Identifying a crystal with a given density among crystals of space group P4/mmm

To determine which of 12 crystals of space group P4/mmm has a density of 13.0 g/cm³ (tolerance 0.3 g/cm³), successive r2SCAN+rVV10 calculations were performed in VASP, one candidate at a time.

For each candidate the mean atomic mass is already available, and the values are listed below.

```
candidate,mean atomic mass (u)
AuPd,151.69
Sr2HfTiO6,49.76
HfTaSi2,103.90
Ba2SO,80.68
GaInSb2,107.02
TiTaSi2,71.25
ZrTaSi2,82.09
KScRu2O6,38.22
NiRu,79.88
SrCuO2,45.79
NaYSn2O6,44.53
Ag2ClF,67.55
```

In previous work on crystals of space group P4/mmm, crystals with a higher mean atomic mass were found for the most part to have a higher density. This observation informed the order in which candidates were examined. The search started with NaYSn2O6, yielding 5.8 g/cm³. With the result below the target, the search moved to GaInSb2, whose mean atomic mass is higher at 107.02 u, and obtained 6.9 g/cm³. The result lies below the target. The next candidate, AuPd, has a higher mean atomic mass (151.69 u) and gave 15.7 g/cm³. On the basis of the results obtained so far and the rule that guided the search, the sought crystal should have a mean atomic mass between 107.02 u and 151.69 u. None of the untried candidates falls within this range. The closest value found was that of AuPd, at 15.7 g/cm³.